What pressure gives CaC2 (I4/mmm) the mean nearest-neighbour distance we are after

The aim was a mean nearest-neighbour distance of 1.6462 Å for CaC2 (I4/mmm), within 0.0030 Å, by adjusting the pressure. All runs were r2SCAN+D3(BJ) calculations in GPAW. The calculations can only be run at 0, 5, 10, 15 and 20 GPa.

I started at 0 GPa, which gave 1.6895 Å. So far the value had come out too high. As pressure usually brings the atoms closer together, the sensible next step was 5 GPa, and that run gave 1.6728 Å. Drawing a straight line through the last two results gives about 13.0 GPa for the target. The closest setting I could use was 15 GPa, and there the result was 1.6469 Å. That falls within the tolerance, so no further runs were needed.

I've listed every run below in the order it was carried out.

| pressure (GPa) | mean nearest-neighbour distance (Å) |
|---|---|
| 0 | 1.6895 |
| 5 | 1.6728 |
| 15 | 1.6469 |